For Ca2Ni6P5 (I4/mmm), I searched for the pressure that sets its density to 5.65 g/cm³, within 0.01 g/cm³, using PET-OMAD-S in UPET. The settings available to me were limited to 0, 2, 4 and 6 GPa.

I started at 6 GPa and got 5.88 g/cm³. So far the value was too high. It is well established that pressure raises the density, so the next setting to try was 4 GPa, and it gave 5.81 g/cm³. The linear estimate from the last two runs is about −0.6 GPa. The nearest setting I can use is 0 GPa, which gives 5.65 g/cm³. That result lies within the tolerance, so three runs were all it took.